The task is to find, among 15 crystals that contain nitrogen, one with an effective electron mass of 0.10 mₑ to within 0.02 mₑ. I run PBEsol in Quantum ESPRESSO 7.5 for one candidate after another.

The minimum direct gap of each candidate is known from earlier calculations and is listed below.

| candidate | structure | minimum direct gap (eV) |
|---|---|---|
| AlIn3B2N6 | Cm | 0.666 |
| NaLi2AgH8N4 | C2 | 2.747 |
| GaIn4BN6 | Cm | 0.598 |
| Hf2SN2 | P6_3/mmc | 1.940 |
| YGa2N3 | Cm | 1.293 |
| Y3Al2InN6 | P31m | 1.316 |
| TiSi2N4 | R3m | 1.597 |
| AlInB2N4 | P3m1 | 0.922 |
| Al3BN4 | P-43m | 3.245 |
| Y4ScInN6 | P-6m2 | 0.876 |
| Si3Sn3N8 | R3 | 1.488 |
| ScAl2InN4 | P4mm | 0.743 |
| YGaInN3 | Imm2 | 0.783 |
| CsLiSnN2 | P-4m2 | 0.826 |
| Si5CN8 | I-4 | 2.468 |

For crystals that contain nitrogen, earlier results link a larger minimum direct gap to a larger effective electron mass in most cases. I pick candidates with this in mind.

My first run is for Al3BN4, and the result is 0.46 mₑ. Too high, so I move to a smaller minimum direct gap and pick TiSi2N4 (1.597 eV). The result is 0.76 mₑ. The result for TiSi2N4 moved away from the target, against the rule of thumb, so the minimum direct gap is not all that counts. I continue the search. Since the result was too high, the next candidate needed a smaller minimum direct gap. I chose GaIn4BN6, with 0.598 eV, and got 0.09 mₑ. So the answer is GaIn4BN6, with 0.09 mₑ, reached after three runs.